Target: a change in volume per atom of -2.7 % for Ta2NbW2C5 (R-3m), to within 0.1 %. Variable: pressure. Calculations: PBE, SIESTA. Calculations are available only at 2.5, 5, 7.5 and 10 GPa.

The search begins at 2.5 GPa with a result of -0.7 %.

The value from the first run, taken at the outermost setting, was too high. This left one side of the range open, and 7.5 GPa was tried next, with the result -2.1 %.

A straight line through the last two runs reaches the target at about 9.6 GPa. The nearest available setting is 10 GPa, which gives -2.8 %.

The deviation from the target -2.7 % is within the tolerance, so the search stops here.